We searched for the strain along [001] under uniaxial stress that gave LaCu2Sn2 (P4/nmm) a density of 7.83 g/cm³, within 0.01 g/cm³. The calculations used PET-MAD-S 1.6 in UPET. We could run the calculations at 0, +1.5, +3 and +4.5 % and at no other settings.

The first run was at +3 %. It gave 7.77 g/cm³. Stretching a crystal usually lowers its density. The value so far was too low, so this fixed the side to search. We ran 0 % and obtained 7.84 g/cm³. The target was 7.83 g/cm³, and this result fell within the tolerance. The search ended. An interpolation between the runs placed exactly 7.83 g/cm³ at about +0.43 %.